**Sc4AlN5 (C2/m): work function as controlled by thickness of a film with (100) faces**

The question addressed here is what thickness of a film with (100) faces gives Sc4AlN5 (C2/m) a work function of 3.693 eV, to within 0.009 eV. Each step is a calculation with optB86b-vdW, carried out in VASP. The crystal structures had been relaxed beforehand with PBEsol, not with the method used for these calculations. The available settings are limited to 4.5, 9, 13.5 and 18 Å.

At 18 Å, the starting point, the result is 3.522 eV. An undershoot at the very first run, which used the outermost setting, leaves a single direction open. Moving one step in that direction, to 9 Å, gives 3.618 eV. That moved towards the target without reaching it. Going further, to 4.5 Å, yields 3.695 eV. As this is close enough to the target of 3.693 eV, no further runs were needed.